Mean nearest-neighbour distance of AlAs (zinc blende) as a function of biaxial strain in the (001) plane

The biaxial strain in the (001) plane at which the mean nearest-neighbour distance of AlAs (zinc blende) equals 2.478 Å, to within 0.001 Å, is found by calculations in VASP with PBE. Admissible settings: -1, -0.5, 0, +0.5 and +1 %. No intermediate values can be computed.

First run: 0 %, result 2.482 Å. The last result is too high, and stretching a crystal usually moves its atoms apart. Accordingly, -0.5 % is tried next. It yields 2.478 Å. The deviation from the target 2.478 Å is within the tolerance. The search ends here.